## Adjusting the pressure to set the volume per atom of H3C3S (P2_1/c)

For H3C3S (P2_1/c), we search for the pressure that brings the volume per atom to 8.606 Å³ within 0.100 Å³. Each run is an r2SCAN+D3(BJ) calculation in the unnamed code. For this question the available settings are 0, 2, 4, 6 and 8 GPa. Intermediate values cannot be run.

A first run at 6 GPa yields 8.186 Å³. The result so far is too low, and pressure lowers the volume per atom. On that basis the search continues with 4 GPa, which returns 8.540 Å³. With this result inside the tolerance, the search is complete. It took two runs in total.